# Searching elemental crystals for a target transverse speed of sound

Which of these 11 elemental crystals has a transverse speed of sound of 1.966 km/s, within 0.060 km/s? I calculate the transverse speed of sound one candidate at a time, with vdW-DF-cx in SIESTA 5.4.2. Known mean nearest-neighbour distances of the candidates, from earlier calculations:

```
candidate      mean nearest-neighbour distance (Å)
Ge (P6_3/mmc)                               2.4887
W (bcc)                                     2.7429
Sn (P6_3/mmc)                               2.8527
Pd (fcc)                                    2.7437
S (Pm-3m)                                   2.5744
Ge (P4_32_12)                               2.5293
Se (P3_121)                                 2.5191
Cu (fcc)                                    2.5323
Au (fcc)                                    2.8989
Al (fcc)                                    2.8520
Si (P6_3/mmc)                               2.3698
```

Previous results for elemental crystals link mean nearest-neighbour distance and transverse speed of sound. Those with a larger mean nearest-neighbour distance mostly have a lower transverse speed of sound, and I choose on that basis.

I start with Se. Its transverse speed of sound comes out at 2.100 km/s. Too high. Moving to a larger mean nearest-neighbour distance, the next choice is Cu (2.5323 Å), which yields 2.684 km/s. Against expectation, Cu ends up further from the target. Other things besides the mean nearest-neighbour distance matter. I carry on. A crystal with a larger mean nearest-neighbour distance was needed after this high value, and W, at 2.7429 Å, was calculated, giving 2.882 km/s. The rule of thumb fails for W: its result moved away from the target. The mean nearest-neighbour distance alone is not enough. I continue. Since the result is too high, Sn is chosen next for its larger mean nearest-neighbour distance of 2.8527 Å. Its calculated value is 1.976 km/s. That matches 1.966 km/s, so the search ends here.